Out of 11 crystals that contain indium, we want the one with a band gap of 1.97 eV, give or take 0.10 eV. Each candidate gets its own r2SCAN run in VASP 6.6.1. We didn't relax the structures in this step. They'd been relaxed with LDA before. The table lists the mean atomic mass for each candidate. We have those numbers already.

\begin{tabular}{lrr}
\hline
candidate & structure & mean atomic mass (u) \\
\hline
Sc3Ga3In2 & P-6m2 & 71.7 \\
InAlN2 & R-3m & 42.5 \\
ScGa2InO6 & P-6m2 & 39.5 \\
Al4GaIn3As8 & Amm2 & 70.1 \\
Ga4InN5 & R3m & 46.4 \\
LiInTeO & Pmm2 & 66.3 \\
In3Rh & P4\_2/mnm & 111.8 \\
In4As3N & Pmm2 & 87.3 \\
Sc2AlIn3N6 & P31m & 45.4 \\
TiIn2NiO6 & P-6m2 & 43.2 \\
Ga2InN3 & P3m1 & 49.4 \\
\hline
\end{tabular}

We look at earlier results for crystals that contain indium. Those with a higher mean atomic mass mostly show a smaller band gap. So we choose with that in mind.

For Sc3Ga3In2, the band gap is 0.00 eV. That's our starting point.

Below target. Next is ScGa2InO6, whose mean atomic mass is lower, at 39.5 u. We get 2.56 eV.

Linear estimate: a mean atomic mass of about 46.9 u. Closest remaining: Ga4InN5, at 46.4 u. Value: 1.11 eV.

Draw a straight line through the last two results. Target at a mean atomic mass of about 42.3 u. So we take InAlN2, whose mean atomic mass is 42.5 u. That gives 2.72 eV.

The value is too high, so we move to a higher mean atomic mass. We take Sc2AlIn3N6 (45.4 u) and get 2.00 eV.

Good. This is the crystal we wanted.